**Reaching a chosen volume per atom in Li2O (antifluorite) by adjusting pressure**

At which pressure does the volume per atom of Li2O (antifluorite) reach 7.8 Å³, within 0.1 Å³? To answer this, calculations with PET-OMAD-S in UPET are run at several settings. The settings available for the runs are limited to 0, 2, 4 and 8 GPa.

The first run, at 0 GPa, gives 8.0 Å³.

The result up to this point is too high. It is known that pressure lowers the volume per atom, so the setting has to be shifted accordingly, and with 4 GPa the calculation gives 7.6 Å³.

A linear estimate from the last two runs places the target at roughly 2.0 GPa, so the next run is at the nearest available setting, 2 GPa. It gives 7.8 Å³.

That is within the tolerance around the target of 7.8 Å³, which brings the search to an end.